## A search over crystals of three elements for a given Young's modulus

Among 11 crystals of three elements, I looked for one with a Young's modulus of 308 GPa to within 10 GPa. The calculations were done with PET-OMat-S in UPET, one candidate at a time. Here is the volume per atom of each candidate, as known from earlier calculations:

```
candidate,structure,volume per atom (Å³)
YSc4N5,R-3m,12.15
Y3HfN4,Cmmm,13.75
Ag12Sn3Sb,Fmm2,19.55
B6PN5,R3,6.89
SrSnSe2,R-3m,30.03
RuMoN2,P-3m1,9.92
Fe3CoPt4,C2/m,13.87
CoCuPt2,P-6m2,13.78
Mo6SiGe,Pm-3,14.97
Li2VTe2,P-4m2,26.69
CdNiSb4,P2_1/c,24.81
```

For crystals of three elements, earlier results suggest that the volume per atom and the Young's modulus mostly move in opposite directions: a larger volume per atom tends to mean a lower Young's modulus. I chose the candidates with this in mind. The first calculation, for Ag12Sn3Sb, gave 48 GPa. Too low, so the search moved to a smaller volume per atom. The next candidate, RuMoN2 with 9.92 Å³, gave 306 GPa. Since that is close enough to 308 GPa, this crystal is the one the search was meant to find, and the search ends after two runs.